### Finding the strain along [001] under uniaxial stress at which WO3 (ReO3 type) reaches a given mean nearest-neighbour distance

Calculations with PBE in GPAW are used to find the strain along [001] under uniaxial stress that brings the mean nearest-neighbour distance of WO3 (ReO3 type) to 1.917 Å, within 0.001 Å. Calculations are available only at the following settings: -2, -1, 0, +1 and +2 %.

The run at 0 % comes first and gives 1.914 Å. The value so far is too low. Since stretching a crystal usually moves its atoms apart, the next run uses +1 %, which gives 1.918 Å. The value falls inside the tolerance around the target, 1.917 Å, and the search ends. Interpolation between the runs places exactly 1.917 Å at about +0.75 %.